Which pressure gives La (P6_3/mmc) the wanted volume per atom

This entry searches for the pressure at which La (P6_3/mmc) has a volume per atom of 36.118 Å³, within 0.090 Å³. All runs use PBE in SIESTA. Runs are available only at 0, 0.5, 1 and 1.5 GPa.

The search starts at 0 GPa. The result is 37.428 Å³.

The value is too high, and pressure lowers the volume per atom. So 1 GPa comes next. It gives 36.148 Å³. That is close enough to 36.118 Å³. Search done after two runs.